Among 13 crystals of space group I-4m2, one with a mean nearest-neighbour distance of 1.957 Å is sought. The tolerance is 0.040 Å. Calculations use SevenNet-l3i5 in SevenNet and cover one candidate per run. The candidates and their known mean atomic masses are as follows.

```json
[
  {"candidate": "Ga3AsP2", "mean atomic mass (u)": 57.7},
  {"candidate": "SiPb", "mean atomic mass (u)": 117.6},
  {"candidate": "Na5SrCaP3", "mean atomic mass (u)": 33.6},
  {"candidate": "TiVO4", "mean atomic mass (u)": 27.1},
  {"candidate": "ScAgSO", "mean atomic mass (u)": 50.2},
  {"candidate": "InGeSbS4", "mean atomic mass (u)": 62.5},
  {"candidate": "GaSb", "mean atomic mass (u)": 95.7},
  {"candidate": "Y2VPO8", "mean atomic mass (u)": 32.3},
  {"candidate": "GdFeCoGe2", "mean atomic mass (u)": 83.5},
  {"candidate": "ZnCd2S3", "mean atomic mass (u)": 64.4},
  {"candidate": "Al2BSb3", "mean atomic mass (u)": 71.7},
  {"candidate": "ScTaO4", "mean atomic mass (u)": 48.3},
  {"candidate": "MgZn2O3", "mean atomic mass (u)": 33.8}
]
```

Earlier results cover crystals of space group I-4m2. Within this group, the mean nearest-neighbour distance is mostly larger when the mean atomic mass is higher. This trend guides the next choice.

The first candidate is SiPb. Its mean nearest-neighbour distance comes out as 2.977 Å. Since the value is too high, ScAgSO follows. Its mean atomic mass of 50.2 u is lower. The calculation gives 2.345 Å. The last result is too high. A crystal with a lower mean atomic mass is next. This is Y2VPO8, with a mean atomic mass of 32.3 u. It gives 1.762 Å. A linear estimate from the last two results gives a mean atomic mass of about 38.3 u. The closest remaining candidate is MgZn2O3, with 33.8 u. Its result is 1.996 Å. The tolerance is met. This crystal is the result of the search.